Calculations with r2SCAN in VASP 6.6.1 are used to find at which biaxial strain in the (001) plane the volume per atom of InP3O9 (Cc) equals 13.22 Å³, within 0.01 Å³. Calculations are available only at -1.5, -1, -0.5 and 0 %.

A first run at 0 % yields 13.31 Å³. The value found up to this point is too high. Stretching a crystal usually gives it more volume, so the search moves to −1 %, where the result is 13.14 Å³. A linear estimate from the two latest runs gives about −0.53 %. Running at −0.5 %, the closest available setting, yields 13.22 Å³. This meets the target of 13.22 Å³ within the tolerance, which ends the search.